Among 14 films that contain arsenic, one with an ionisation energy of 4.793 eV, within 0.020 eV, was sought. Each candidate was calculated in turn with PBEsol in GPAW 26.7.0.

Values of the band gap from earlier calculations are given below for all candidates.

| candidate | crystal structure | film | band gap (eV) |
|---|---|---|---|
| AlGa4SbAs4(010) | Cm | 4.1 Å | 1.502 |
| BaZn2AsP(101) | – | 8 Å, P at the surface | 0.651 |
| GaInAsN(11-20) | P3m1 | 3.8 Å | 1.950 |
| AlGa2SbAs2(100) | Imm2 | 8.3 Å | 0.687 |
| AlAs(11-20) | wurtzite | 16.2 Å | 1.455 |
| CdGeAs2(110) | I-42d | 6.3 Å | 0.327 |
| Al5AsP4(100) | I-4 | 17.4 Å | 0.480 |
| AlIn2As3(100) | I-4m2 | 4.2 Å | 1.513 |
| AlBSbAs(11-20) | P3m1 | 3.8 Å | 0.722 |
| Mg2AsI(11-20) | P3m1 | 4.1 Å | 1.329 |
| GaInAs2(11-20) | R3m | 8.3 Å | 1.030 |
| GaInBiAs(11-20) | R3m | 4.4 Å | 1.047 |
| Al6SbAs2P3(100) | C2 | 12.0 Å | 0.795 |
| ZnGeAs2(11-20) | R3m | 8.0 Å | 0.204 |

Previous results for films that contain arsenic indicated that the ionisation energy mostly rose with the band gap, those with a larger band gap having a higher ionisation energy. The search followed this.

1. The search began with BaZn2AsP(101), which gave 4.479 eV.
2. Too low, so the search moved to a larger band gap, choosing Mg2AsI(11-20) at 1.329 eV. It gave 5.097 eV.
3. A straight line through the last two results put the target at a band gap of about 0.995 eV. Of the candidates left, GaInAs2(11-20) came nearest, at 1.030 eV, and gave 4.980 eV.
4. Since the value exceeded the target, AlBSbAs(11-20), with its smaller band gap of 0.722 eV, was taken next, giving 5.108 eV.
5. Against the rule of thumb, AlBSbAs(11-20) took the result further from the target. The band gap was clearly not the only factor, and the search continued. Since the value exceeded the target, AlGa2SbAs2(100), with its smaller band gap of 0.687 eV, was taken next, giving 4.805 eV.

This crystal met the target within the tolerance, so the search ended here.